Search over share of Sc replaced by Al for ScN (rock salt): the Young's modulus should come to 378.7 GPa within 6.0 GPa. Calculations: PBE, Quantum ESPRESSO 7.5. Only the settings 25, 50, 75 and 100 % are open for runs.

First run at 100 %: 498.7 GPa. The first run used a setting at one end of the available range, and its value came out too high. Only settings on one side remain, so the next run uses 75 %. It gives 432.2 GPa. Drawing a straight line through the last two results gives about 55 %. 50 % is the nearest setting and yields 396.3 GPa. The last step moved toward the target but fell short, so 25 % is next. It gives 377.7 GPa. That lies close enough to the target of 378.7 GPa, and the search stops here after four runs. An interpolation between runs gives about 26.3 % for exactly 378.7 GPa.

Runs, in the order made:

\begin{tabular}{lr}
\hline
share replaced (\%) & Young's modulus (GPa) \\
\hline
100 & 498.7 \\
75 & 432.2 \\
50 & 396.3 \\
25 & 377.7 \\
\hline
\end{tabular}